Among 15 crystals of 5 elements, we search for one with an estimated Vickers hardness of 5.84 GPa, within 0.06 GPa. Candidates are calculated one at a time with PET-OMAD-S in UPET. Earlier calculations provide the formation energies below for the candidates.

<table>
<tr><th>candidate</th><th>formation energy (eV/atom)</th></tr>
<tr><td>Al4Ga4Sb6PN (I-42m)</td><td>-0.06</td></tr>
<tr><td>AlGaIn4AsP5 (Cm)</td><td>-0.27</td></tr>
<tr><td>Al2GaInSb2P2 (Cm)</td><td>-0.19</td></tr>
<tr><td>AlGa2InSbAs3 (Cm)</td><td>-0.25</td></tr>
<tr><td>AlGa2In2SbAs4 (Cm)</td><td>-0.24</td></tr>
<tr><td>Ga3In3Sb2AsP3 (Cm)</td><td>-0.17</td></tr>
<tr><td>GaIn3SbAs2P (Pm)</td><td>-0.17</td></tr>
<tr><td>AlGa3InAs3P2 (Cm)</td><td>-0.33</td></tr>
<tr><td>AlGa2In2As3P2 (Cm)</td><td>-0.30</td></tr>
<tr><td>Al2In2SbAs2P (Amm2)</td><td>-0.23</td></tr>
<tr><td>Ga4In2SbAs3P2 (P1)</td><td>-0.25</td></tr>
<tr><td>Al2In2SbAsP2 (Pm)</td><td>-0.24</td></tr>
<tr><td>AlGaIn4Sb2P4 (Cm)</td><td>-0.20</td></tr>
<tr><td>Al4Ga3InAs2P6 (Cm)</td><td>-0.42</td></tr>
<tr><td>Al3Ga3SbAs3P2 (Cm)</td><td>-0.35</td></tr>
</table>

The choice is guided by earlier results for crystals of 5 elements: where the formation energy is higher, the estimated Vickers hardness is mostly lower.

First, AlGa3InAs3P2 is calculated: 5.39 GPa.

To raise the result, Al4Ga3InAs2P6 is chosen for its lower formation energy of -0.42 eV/atom. It gives 5.80 GPa.

This is within tolerance of the target, 5.84 GPa, so this crystal is the one sought. The search took two runs.